The question here is what pressure brings the density of Ti2AlN (P6_3/mmc) to 4.422 g/cm³, within 0.020 g/cm³. Runs with PBE in VASP are used to find it. Calculations exist at 0, 5, 10 and 15 GPa. Settings in between were not run.

At 0 GPa, the first calculation gives 4.281 g/cm³. At this point the value is too low. The search continues on the side given by the fact that pressure raises the density, which leads to 10 GPa and a result of 4.532 g/cm³.

From a straight line through the last two points, the target lies at about 5.6 GPa. The run at 5 GPa, which is closest to that, gives 4.412 g/cm³. Since this falls within the tolerance, the search is complete.